# How the band gap of TiGeC2 (P6_3mc) depends on biaxial strain in the (0001) plane: status of the search

For TiGeC2 (P6_3mc), I want to know at which biaxial strain in the (0001) plane the band gap equals 2.600 eV to within 0.010 eV. I run VASP with PBE0 at a series of settings to find out. I did not relax the structures in this step. They come from an earlier relaxation with LDA. Runs are possible only at -0.8, 0, +0.8 and +1.6 %, so the answer has to come from these settings.

My first calculation was at 0 %. The result is 2.703 eV. This is too high. One run does not tell me which direction to go, so I made a second run at +0.8 %, which gives 2.795 eV. The linear estimate from the last two runs is about -0.90 %. At -0.8 %, the nearest setting I can use, the result is 2.601 eV. This result lies within the tolerance, and I ended the search at this point.